The question is which of 15 crystals that contain antimony has a volume per atom of 23.8 Å³, within 0.6 Å³. We calculate the volume per atom with PET-MAD-S 1.6 in UPET, one candidate at a time.

Here's the mean atomic mass of each candidate, known before we start.

| candidate | mean atomic mass (u) |
|---|---|
| In3Sb2As (P3m1) | 110.5 |
| Al6Sb3As2P (Cm) | 59.0 |
| Cd2Pb2Sb3P (C2) | 129.4 |
| In3Au3Sb2N2 (P4mm) | 120.7 |
| B3Sb2P (I-4m2) | 51.2 |
| Al2Ga4SbAs3P2 (Cm) | 61.8 |
| In3SbAs2 (P3m1) | 102.7 |
| AlGa4SbP4 (Cm) | 55.2 |
| Ga2InSb2As (Cm) | 95.5 |
| Ga2In2SbP3 (R3m) | 73.0 |
| Cs4Ca4SbAs2P (I4mm) | 82.9 |
| AlGaIn2SbAs3 (Pmm2) | 84.1 |
| GaInSbAs (Pmm2) | 95.3 |
| Li3SbTe4 (Cmmm) | 81.6 |
| InBSbN (Pmm2) | 65.3 |

Earlier results for crystals that contain antimony show that those with a higher mean atomic mass mostly have a larger volume per atom. That gives us a way to choose the next candidate. First we calculate InBSbN. The result is 18.6 Å³. Too low. We go to a higher mean atomic mass and take AlGaIn2SbAs3, whose mean atomic mass is 84.1 u. That gives 27.0 Å³. If we draw a straight line through the last two points, the target sits at a mean atomic mass near 76.9 u. The closest remaining candidate is Ga2In2SbP3, at 73.0 u, which gives 24.9 Å³. So where does that leave us? Going by the results so far and the rule we used to steer the search, the crystal we want should have a mean atomic mass somewhere between 65.3 u and 73.0 u. None of the candidates we haven't tried yet falls in that window. The closest we got was Ga2In2SbP3, at 24.9 Å³, so after three runs this is where the search ends without a match.